### Screening crystals that contain lead for a chosen elastic constant C13

Which of 12 crystals that contain lead has an elastic constant C13 of 18 GPa, within 4 GPa? The elastic constant C13 is computed one candidate at a time with GFN1-xTB in tblite 0.8.0.

Earlier calculations give the volume per atom of each candidate:

| candidate | structure | volume per atom (Å³) |
|---|---|---|
| ZnPb3Te3Se | P4/mmm | 27.9 |
| Si4GePbN8 | R3m | 10.0 |
| Si2PbN4 | R3m | 10.8 |
| Si4GePbN8 | I-4 | 11.6 |
| Ge15Pb | P3m1 | 25.2 |
| Si4PbC5 | I-4m2 | 12.3 |
| Si2PbN4 | I-42d | 12.5 |
| Si4Ge2PbC3 | I-4m2 | 16.3 |
| ZnPb4Se5 | I4/mmm | 25.5 |
| Ge4Sn5Pb | R3m | 30.6 |
| Si6GePb | P3m1 | 24.4 |
| ZnPb6Se7 | R-3m | 25.5 |

Going by past results for crystals that contain lead, those with a larger volume per atom mostly show a lower elastic constant C13, and the candidate is chosen accordingly.

ZnPb4Se5 goes first and gives an elastic constant C13 of 27 GPa.

Above the target. A larger volume per atom is tried with ZnPb3Te3Se (27.9 Å³), which gives 17 GPa.

That is the one, so no further candidates need to be checked.